This search identifies, among 13 crystals that contain carbon, a crystal whose density equals 9.9 g/cm³ within 0.4 g/cm³, calculating one candidate at a time (PBEsol, the unnamed code).

Each candidate's mean atomic mass is available beforehand:

| candidate | structure | mean atomic mass (u) |
|---|---|---|
| CaMg3C8 | Immm | 17.42 |
| Si3GeC4 | Cm | 25.62 |
| MgBe7C4 | P-43m | 11.29 |
| Nb2SbC | P6_3/mmc | 79.90 |
| ZrHf5CN5 | Cm | 88.81 |
| V2WCN2 | Amm2 | 54.29 |
| Ta4BC | I422 | 124.44 |
| TaNb2C3 | P-3m1 | 67.13 |
| ZrTaCN | R3m | 74.55 |
| Zr2HfCN2 | P-3m1 | 66.83 |
| Nb2CN | Imm2 | 52.96 |
| Fe4C3O | R-3m | 34.43 |
| RuW2MoC4 | Pmm2 | 76.59 |

The choice is guided by earlier results for crystals that contain carbon: those with a higher mean atomic mass mostly have a higher density.

Si3GeC4 is tried first, with a density of 4.0 g/cm³. This is too low, so a crystal with a higher mean atomic mass follows: ZrTaCN (74.55 u), giving 10.8 g/cm³. Linear estimation suggests a mean atomic mass of about 68.07 u. Among those left, TaNb2C3 (67.13 u) is closest, with a result of 10.1 g/cm³. This crystal meets the target of 9.9 g/cm³, ending the search after three runs.